Worked example: a target density among crystals of space group R-3m

Problem: 11 crystals of space group R-3m are candidates for a density of 5.460 g/cm³, within 0.100 g/cm³. We calculate them one by one with LDA in SIESTA.

For each candidate, the mean atomic mass is given:

```json
[
  {"candidate": "In2CN", "mean atomic mass (u)": 63.9},
  {"candidate": "ZrSiO4", "mean atomic mass (u)": 30.6},
  {"candidate": "CdGeN2", "mean atomic mass (u)": 53.3},
  {"candidate": "TiVC2", "mean atomic mass (u)": 30.7},
  {"candidate": "GeSnSe2", "mean atomic mass (u)": 87.3},
  {"candidate": "Ti2C", "mean atomic mass (u)": 35.9},
  {"candidate": "AuPt", "mean atomic mass (u)": 196.0},
  {"candidate": "AlAuBr4", "mean atomic mass (u)": 90.6},
  {"candidate": "Sn4Te3Se", "mean atomic mass (u)": 117.1},
  {"candidate": "Pb4P2Te2S5", "mean atomic mass (u)": 100.5},
  {"candidate": "NaSn2As2", "mean atomic mass (u)": 82.1}
]
```

For crystals of space group R-3m, earlier results show that those with a higher mean atomic mass mostly have a higher density, so the choice follows mean atomic mass.

The search begins with AuPt, giving 20.704 g/cm³.

Too high, so the next pick has a lower mean atomic mass: TiVC2, 30.7 u, giving 5.578 g/cm³.

The result is above the target, so we move to a lower mean atomic mass and take ZrSiO4, at 30.6 u. Result: 5.489 g/cm³.

This is the crystal sought, found after three runs.